### The maximum zone-centre phonon frequency without LO shift across crystals of space group P3m1: finding a match to a target

Using optB88-vdW in CP2K, we calculate the maximum zone-centre phonon frequency without LO shift of 11 crystals of space group P3m1 one at a time until one comes to 120 cm⁻¹, within 20 cm⁻¹.

We already have the mean atomic mass for all candidates. These values are listed here.

| candidate | mean atomic mass (u) |
|---|---|
| ZrHfSe3S | 90 |
| Al2PN | 25 |
| ZrPtS4 | 69 |
| Pb3I5Br | 148 |
| GaBN2 | 27 |
| HgSiBiN | 113 |
| GaInAsN | 68 |
| Ga2PN | 46 |
| In2PN | 69 |
| HfSiC2 | 58 |
| W2TeSe3 | 122 |

For crystals of space group P3m1, previous results suggest that the maximum zone-centre phonon frequency without LO shift is mostly lower where the mean atomic mass is higher. The choice is guided by this. The first candidate is Ga2PN, with a maximum zone-centre phonon frequency without LO shift of 530 cm⁻¹. The result lies above the target. We therefore move to HgSiBiN, with a higher mean atomic mass of 113 u, and obtain 779 cm⁻¹. Contrary to the rule of thumb, HgSiBiN takes us further from the target. The mean atomic mass is clearly not the only factor, and the search goes on. To bring the value down, we pick Pb3I5Br, whose mean atomic mass of 148 u is higher. This yields 125 cm⁻¹. That matches 120 cm⁻¹ within the tolerance, so this crystal is the one sought, found after three runs.